Task: find which of 10 crystals that contain nitrogen has an elastic constant C44 of 50 GPa, within 3 GPa. The elastic constant C44 is calculated for one candidate at a time with PBEsol in VASP 6.6.1. The following formation energies come from earlier calculations on the candidates.

| candidate | structure | formation energy (eV/atom) |
|---|---|---|
| GaCo3N | Pm-3m | -0.2663 |
| Al5GaP2N4 | P31m | -0.8381 |
| LaIn2N3 | P-3m1 | -0.3631 |
| ScAl2InN4 | R3m | -1.0599 |
| LuSc3N4 | P-43m | -1.6931 |
| YGaN2 | R-3m | -0.9366 |
| SrCa2N2 | P-3m1 | -0.7717 |
| Ta2NbN3 | P-6 | -1.3682 |
| ZrHfN2 | P4/mmm | -1.9704 |
| Hf4CN2 | I4/mmm | -1.4551 |

Earlier results for crystals that contain nitrogen indicate that those with a higher formation energy mostly have a lower elastic constant C44, and the search uses this.

The search starts with YGaN2, whose elastic constant C44 comes out as 62 GPa. To lower the result, SrCa2N2 is tried, with a higher formation energy of -0.7717 eV/atom. It gives 50 GPa. The crystal therefore meets the target 50 GPa, which completes the search.